### Which biaxial strain in the (001) plane gives BaSrF4 (P4/nmm) the required volume per atom

We search for the biaxial strain in the (001) plane that brings the volume per atom of BaSrF4 (P4/nmm) to 17.767 Å³ within 0.020 Å³, using PBEsol in VASP. The setup permits calculations at -0.5, 0, +0.5 and +1 % and at no other settings.

The first run, at 0 %, gives 17.567 Å³. The current result is too low, and stretching a crystal usually gives it more volume. The search therefore tries +0.5 % next and obtains 17.670 Å³.

The straight line through the two latest runs hits the target at about +0.97 %. We take +1 %, the nearest setting, and obtain 17.773 Å³. That meets the target of 17.767 Å³ within the tolerance, and the search stops.